Here the question is which of 8 sheets that contain phosphorus gives an electron affinity of 4.68 eV. A deviation of 0.03 eV is allowed. The electron affinity is calculated candidate by candidate, using rVV10 in the unnamed code.

The mean nearest-neighbour distance of every candidate is known from earlier calculations. Here they are.

```
candidate,form,mean nearest-neighbour distance (Å)
AgBP2S6,2 layers,2.0582
MnPS3,2 layers,2.1720
BP,3 layers,1.8581
GaAsP2Se6,single layer,2.3841
AlB3P4,single layer,1.9376
SiP,2 layers,2.2913
Ge3As2P,2 layers,2.4453
MgPSe3,3 layers,2.3450
```

Earlier results for sheets that contain phosphorus show a trend. Those with a larger mean nearest-neighbour distance mostly have a smaller electron affinity. This guides the choice. Start with GaAsP2Se6. The calculation gives 4.44 eV. Too low. The next candidate needs a smaller mean nearest-neighbour distance. That is SiP, at 2.2913 Å. Its result is 4.13 eV. SiP shows the limits of the guide. Its result is further from the target. The mean nearest-neighbour distance does not explain everything. The search goes on. Since the result is too low, AgBP2S6 follows, its mean nearest-neighbour distance being smaller at 2.0582 Å. It gives 4.66 eV. The search ends here. This crystal is the one sought.